Calculations with PET-OMAD-S in UPET 0.3.1 are used to determine the share of P replaced by Ge at which the lattice parameter c of AlBP2 (C2/m) equals 6.3468 Å, within a tolerance of 0.0100 Å. Calculations can be carried out only at the following settings: 0, 6.25, 12.5 and 25 %.

We begin at 6.25 % and obtain 6.2800 Å. This is too low. Since a single run does not show in which direction to proceed, a second run is made at 0 %. It gives 6.2034 Å. The last two runs suggest, by a linear estimate, a setting of about 11.7 %. The closest one available is 12.5 %, and it yields 6.3399 Å. This result lies within the tolerance of the target, and the search ends here.